Which of 8 crystals that contain zinc has a minimum direct gap within 0.07 eV of 0.81 eV? Candidates are calculated one by one with PW91 in FLEUR. All structures had previously been relaxed with r2SCAN.

For each candidate, the mean atomic mass is available in advance:

```
candidate    structure  mean atomic mass (u)
Mg2ZnCdO4       P4/mmm                 36.30
ZnCdSeS           P3m1                 72.21
ZnS           wurtzite                 48.72
ZnS             P6_3mc                 48.72
ZnS          NiAs type                 48.72
BaZnAsF         P4/nmm                 74.16
ZnS        zinc blende                 48.72
Zn4TeSe2S         P3m1                 72.39
```

The candidates are crystals that contain zinc. For such crystals that contain zinc, earlier results link a higher mean atomic mass with a smaller minimum direct gap in most cases. The choice relies on this link.

The first calculation, for ZnS (wurtzite), yields a minimum direct gap of 2.18 eV. Above target. Next is ZnCdSeS, chosen for its higher mean atomic mass (72.21 u), with the result 0.79 eV. With this result the target of 0.81 eV is met, and the search stops after two runs.